It is to be found which of 9 crystals that contain sulfur reaches a transverse speed of sound of 2.11 km/s to within 0.05 km/s. For this, r2SCAN calculations in the unnamed code are run on one candidate at a time.

The following table gives the mean atomic mass, already known, for each candidate.

```
candidate         structure  mean atomic mass (u)
MgCdS2                P-4m2                    50
ZnS               rock salt                    49
In2Ag2S3O                Pm                    70
YS                rock salt                    60
MgCd3S4               P-43m                    61
Mg3CdS4               P-43m                    39
BaTiS3     cubic perovskite                    56
ZnAg2SnS4             I-42m                    66
PbS               rock salt                   120
```

In choosing candidates, use is made of earlier results for crystals that contain sulfur, in which a lower transverse speed of sound was mostly found where the mean atomic mass was higher. A first calculation was made for YS, giving 3.17 km/s. The last result lies above the target, which points to a crystal with a higher mean atomic mass. PbS, at 120 u, produces 2.08 km/s. The result matches the target, 2.11 km/s, and this crystal is accepted. The search is completed after two runs.